Searching point defects in crystals that contain aluminium for a chosen maximum gap near the Fermi level

This example shows how to search 13 point defects in crystals that contain aluminium for a maximum gap near the Fermi level of 0.409 eV, to within 0.100 eV, by calculating the maximum gap near the Fermi level of one candidate at a time with PBEsol in Quantum ESPRESSO 7.5. From earlier calculations we already know the change in volume per atom of each candidate:

| candidate | crystal structure | defect | change in volume (%) |
|---|---|---|---|
| ZnAl2O4 | spinel | 12.5% Ga | 0.91 |
| Al3Sb2As | P3m1 | 12.5% Ge | -1.91 |
| ZnAlAsSe | R3m | Br-doped, cell of 28 atoms | 1.04 |
| Ga3AlN4 | P-43m | Si-doped, cell of 32 atoms | -0.11 |
| SrAlSnH | P3m1 | Si-doped, cell of 36 atoms | -1.60 |
| Al3GaO6 | R3 | Hg-doped, cell of 40 atoms | 2.68 |
| ScAl2InN4 | I-4 | 25% Cd, −1% biaxial strain in the (001) plane | 4.96 |
| YSc2AlN4 | Cm | O-doped, cell of 32 atoms | -0.74 |
| AlGaInP3 | Imm2 | Si-doped, cell of 30 atoms | 0.55 |
| SrLaAlO4 | I4mm | Pb-doped, cell of 35 atoms | 6.47 |
| YScAlN3 | P3m1 | Ge-doped, cell of 24 atoms | -0.15 |
| Al2AsP | R3m | Mg-doped, +0.5% biaxial strain in the (0001) plane, cell of 28 atoms | 1.07 |
| AlP | Imm2 | Se-doped, −1% biaxial strain in the (110) plane, cell of 32 atoms | 0.41 |

In earlier results for point defects in crystals that contain aluminium, the change in volume per atom and the maximum gap near the Fermi level mostly rise together, with a larger change in volume per atom going with a larger maximum gap near the Fermi level. This tells us which candidate to pick.

We start with ScAl2InN4 with 25% Cd, whose maximum gap near the Fermi level comes out as 1.671 eV. The result is above the target, so the next candidate should have a smaller change in volume per atom. We choose Hg-doped Al3GaO6, with 2.68 %, and get 3.306 eV. With Hg-doped Al3GaO6, we have moved away from the target despite the rule of thumb. The change in volume per atom alone does not decide the result, and we carry on searching. We are above the target, so we go to Si-doped SrAlSnH, whose change in volume per atom is smaller at -1.60 %. This gives 0.638 eV. We are above the target, so we go to Al3Sb2As with 12.5% Ge, whose change in volume per atom is smaller at -1.91 %. This gives 0.435 eV. This is close enough, so this crystal is our answer after four runs.